Search over biaxial strain in the (001) plane for a target volume per atom in SrNbO3 (cubic perovskite)

The aim is to find the biaxial strain in the (001) plane for which SrNbO3 (cubic perovskite) has a volume per atom of 13.97 Å³, with a tolerance of 0.03 Å³. Each run is a calculation with MACE-MPA-0 in MACE 0.3.16. Calculations are available only at the following settings: -1, 0, +1 and +2 %.

A first calculation at 0 % yields 13.57 Å³. At this point the result is too low. It is known that stretching a crystal usually gives it more volume. The search therefore continues with +2 %, and the value becomes 13.98 Å³. This is within the tolerance, so the search stops here. For an exact value of 13.97 Å³, interpolation between the runs gives about +1.95 %.